**Selection of films that contain bismuth by surface energy**

The question addressed here is which of 8 films that contain bismuth has a surface energy of 0.29 J/m², within 0.02 J/m². The surface energy is calculated for one candidate at a time with SevenNet-l3i5 in SevenNet.

For each candidate the mean nearest-neighbour distance is known from prior calculations, as set out below.

| candidate | crystal structure | film | mean nearest-neighbour distance (Å) |
|---|---|---|---|
| AgSnBi(11-20) | R-3m | 9.0 Å | 2.85 |
| GaBiTeO6(11-20) | P312 | 5.2 Å | 1.92 |
| InBiO3(100) | Pnma | 12.2 Å | 2.18 |
| BaCd2BiSb(11-20) | P3m1 | 4.9 Å | 3.02 |
| LiPd2Bi(110) | Heusler | 9.1 Å | 2.69 |
| Ba2TaBiO6(010) | C2/m | 9.0 Å | 2.16 |
| In2Ni3Bi2(001) | C2/m | 10.4 Å | 2.59 |
| InBi(100) | P4/nmm | 7.4 Å | 3.09 |

Prior results for films that contain bismuth suggest that the surface energy is mostly lower where the mean nearest-neighbour distance is larger, and the search makes use of this relation. Starting with In2Ni3Bi2(001), the calculated surface energy amounts to 0.52 J/m². Because this value is above the target, the next calculation concerns BaCd2BiSb(11-20), whose mean nearest-neighbour distance is larger, at 3.02 Å. It returns 0.28 J/m². Accordingly, this is the crystal sought, and no further candidates need to be examined.